**Finding the strain along [0001] under uniaxial stress at which BaPbSO (R3m) reaches a target uniaxial stress**

The aim of this numerical experiment is to find the strain along [0001] under uniaxial stress at which the uniaxial stress of BaPbSO (R3m) reaches -0.43 GPa, within 0.09 GPa, using MACE-MPA-0 calculations in MACE 0.3.16. Within the present set of calculations, the setting can take only the values -2, -1, +1 and +2 %, and values in between are not accessible.

We begin at +1 %, where the calculation yields 0.43 GPa. As the current result is too high and more stretching needs more tensile stress, the search continues on the side this indicates, with -2 %. That run gives -0.88 GPa. Fitting a straight line to the last two results suggests a setting of about -1.0 %. The run at -1 %, which is closest to this estimate, gives -0.44 GPa. The target of -0.43 GPa is thus met within the tolerance, which concludes the search.